Selecting one of the crystals of space group P3m1 by its lattice thermal conductivity at 300 K

The search looks among 8 crystals of space group P3m1 for one with a lattice thermal conductivity at 300 K of 23 W/(m K), to within 1 W/(m K). Candidates are calculated one after the other with PET-OMat-S in UPET.

For each candidate, the mean atomic mass is already known:

```
candidate    mean atomic mass (u)
MgCd3Te2Se2                  96.8
Al2InP3                      43.6
Al2BP3                       26.3
Al3GaSb4                     79.7
Al5InN6                      27.8
Al3Ga2InSb6                  88.8
ZnCd3Te2Se2                 102.0
Al4Sb3As                     68.5
```

In earlier results for crystals of space group P3m1, mean atomic mass and lattice thermal conductivity at 300 K have mostly moved in opposite directions, a higher mean atomic mass going with a lower lattice thermal conductivity at 300 K. This helps decide which candidate to try.

The first candidate is Al2InP3, with a lattice thermal conductivity at 300 K of 31 W/(m K).

To bring the value down, a crystal with a higher mean atomic mass is chosen: Al4Sb3As, at 68.5 u. It gives 23 W/(m K).

That matches the target of 23 W/(m K), and the search stops with this crystal.